The search covers 12 crystals of the WC type, of which one with a lattice parameter c of 4.114 Å, to within 0.100 Å, is required. Each candidate is calculated individually with PW91 in GPAW 26.7.0. The mean atomic mass of each candidate, already known, is listed in the following table.

| candidate | mean atomic mass (u) |
|---|---|
| MgCd | 68.4 |
| WN | 98.9 |
| InCd | 113.6 |
| ZnCd | 88.9 |
| CuPt | 129.3 |
| MoN | 55.0 |
| TaN | 97.5 |
| GaP | 50.3 |
| NbN | 53.5 |
| CoCu | 61.2 |
| CrC | 32.0 |
| CuRh | 83.2 |

For crystals of the WC type, earlier results suggest that a higher mean atomic mass usually accompanies a larger lattice parameter c, and the candidates are chosen with this in mind.

The search begins with MoN, whose lattice parameter c is calculated to be 2.847 Å. The result lies below the target. A candidate with a higher mean atomic mass is therefore selected, namely ZnCd, at 88.9 u, and its calculation yields 5.253 Å. A linear estimate from the last two results suggests a mean atomic mass of roughly 72.9 u. Among the candidates left, MgCd (68.4 u) is nearest, and its calculation yields 4.749 Å. This result is too high, so a crystal with a lower mean atomic mass is taken next: CoCu, with a mean atomic mass of 61.2 u. It gives 4.263 Å. On the basis of the results obtained so far and the criterion that guided the search, the desired crystal would be expected to have a mean atomic mass between 55.0 u and 61.2 u. None of the remaining candidates falls within this interval, and the search therefore ends without a match. The closest result was that of CoCu, at 4.263 Å.